Search over pressure for a chosen maximum zone-centre phonon frequency without LO shift of Ti3AlN (Pm-3m)

Which pressure brings the maximum zone-centre phonon frequency without LO shift of Ti3AlN (Pm-3m) to 681.4 cm⁻¹, give or take 2.0 cm⁻¹? The answer comes from LDA calculations in CP2K 2026.2. The data set covers 0, 1.5, 3 and 6 GPa and no intermediate settings.

Starting at 0 GPa gives a value of 671.4 cm⁻¹. Starting from an end of the range produced a value that was too low, so all remaining candidates lie on one side. Next in line is 1.5 GPa, with a result of 681.2 cm⁻¹. This meets the target: at 1.5 GPa the value is 681.2 cm⁻¹, close enough to 681.4 cm⁻¹, after two runs in all.